The aim is to establish the strain along [0001] under uniaxial stress for which the band gap of GaInBP3 (P3m1) lies within 0.01 eV of 0.41 eV. To this end, runs at several settings were made with r2SCAN+D3(BJ) in GPAW 26.7.0. Calculations can be performed only at the following settings: -3, -2, -1 and 0 %.

Starting at 0 %, one obtains 0.43 eV.

The next run uses −1 % and gives 0.41 eV. It was chosen because the first run, at a setting at one end of the range, had given a value that was too high, which left only settings on one side. This result agrees with the target of 0.41 eV within the tolerance, and the search ends after two runs.